## Picking out one of the films that contain tellurium by its ionisation energy

Let's find which of 11 films that contain tellurium reaches an ionisation energy of 6.18 eV, within 0.04 eV. The ionisation energy of each candidate comes from HSE06@PBE in GPAW, one at a time. We took the structures as relaxed with PBE and then ran the calculations on them. The table below lists the band gap for every candidate, taken from earlier calculations.

```
candidate,crystal structure,film,band gap (eV)
Zn2TeS(11-20),R3m,6.2 Å,2.718
Mg3Te2Se(10-10),P6_3mc,3.9 Å,3.404
Na2Ag4Te3(110),–,"8 Å, Ag at the surface",0.953
Li2Te(311),antifluorite,11.8 Å,2.960
BeTe(11-20),wurtzite,14.0 Å,2.831
Ge2SnTe2Se(11-20),P3m1,4.2 Å,1.248
ZnCdTeSe(11-20),R3m,6.6 Å,2.255
CsKTe3(110),Cmc2_1,20.8 Å,1.075
GaTlTeSe(100),P4/mbm,8.5 Å,1.192
AgInTe2(110),I-42d,4.6 Å,2.213
Ge2SnTe3(010),Cm,6.5 Å,0.839
```

Earlier results for films that contain tellurium show that those with a larger band gap mostly have a higher ionisation energy. That gives us a way to choose the next candidate. First we calculate ZnCdTeSe(11-20). The result is 6.00 eV. Since that's too low, we look for a larger band gap. For Zn2TeS(11-20) the band gap is 2.718 eV, and the result is 6.13 eV. If we draw a straight line through the last two points, the target sits at a band gap near 2.896 eV. The closest remaining candidate is Li2Te(311), at 2.960 eV, which gives 5.12 eV. The rule of thumb doesn't hold for Li2Te(311): the result got further from the target, so other things matter besides the band gap. Since that's too low, we look for a larger band gap. For Mg3Te2Se(10-10) the band gap is 3.404 eV, and the result is 6.20 eV. That meets the target of 6.18 eV within the tolerance, so this crystal is the answer. The search took four runs.